Among 9 crystals that contain cobalt, we look for a net spin moment per atom of 1.264 μB, to within 0.060 μB, running PBE in Quantum ESPRESSO for one candidate after another.

Known values of the volume per atom, from earlier calculations, for each candidate:

```
candidate,structure,volume per atom (Å³)
Al2CoAg,R3m,15.0
CoRh,WC type,12.9
FeCoNi3Pt3,P-4m2,13.0
CoIrW3Mo3,R3,15.2
FeCoPd2,Cmmm,13.6
CoAg,P-3m1,14.5
Fe2CoNi,I4/mmm,11.4
CoNiPt2,Pmmm,13.4
FeCoPd,I4mm,13.0
```

Among crystals that contain cobalt, earlier results show that a larger volume per atom mostly goes with a smaller net spin moment per atom, and the choice follows this.

1. A first calculation, for Al2CoAg, returns 0.279 μB.
2. With the value too low, CoRh is tried next for its smaller volume per atom of 12.9 Å³. Result: 1.276 μB.

Target reached: CoRh gives 1.276 μB, close enough to 1.264 μB, after two runs in all.